For CdSnO3 (R-3), the thickness of a film with (0001) faces is to be found at which the electron affinity comes to 4.13 eV ± 0.05 eV. Each setting is calculated with PBE+D3 in CP2K. Before these calculations, the crystal structures had been relaxed with PBEsol. The possible settings for a run are limited to 5, 10, 15 and 20 Å, so the answer has to be found among these values.

We begin at 10 Å, which yields 4.82 eV.

A second run at 5 Å is needed, as the value is too high and one point alone cannot show which way to go. It yields 4.15 eV. This value satisfies the tolerance, so the protocol stops at this point.